Setting the Drude plasma energy of Sb (R-3m) by adjusting the pressure

At which pressure does the Drude plasma energy of Sb (R-3m) come to 2.76 eV, within 0.03 eV? This is determined here with r2SCAN calculations carried out in the unnamed code. All structures entering these calculations had previously been relaxed with PBEsol. It should be kept in mind that the runs are restricted to the settings 0, 0.5, 1, 1.5 and 2 GPa.

The initial run is made at 0 GPa and gives 2.43 eV. The search began at one of the two extreme settings, and the value obtained there was too low. This leaves only the settings on a single side as options, and 0.5 GPa was run next. It gave 2.51 eV. A linear estimate from the last two points puts the target at roughly 2.06 GPa. The next run is therefore made at 2 GPa, the nearest available setting, and gives 2.96 eV. A straight line through the last two results reaches the target at about 1.33 GPa. The nearest available setting is 1.5 GPa, which gives 2.77 eV. With this result the target of 2.76 eV is met within the tolerance, and the search ends.